The question is at which biaxial strain in the (111) plane the mean nearest-neighbour distance of ZnO (zinc blende) reaches 1.969 Å, within 0.001 Å. Calculations with r2SCAN in GPAW 26.7.0 are used to answer it. Calculations are available only at -1.5, 0, +1.5 and +3 %.

Starting at +3 %, the calculation returns 1.983 Å.

The value so far is too high. It is known that stretching a crystal usually moves its atoms apart. The next run therefore uses 0 %, which gives 1.969 Å. With this value the target is reached within the tolerance. The search is complete.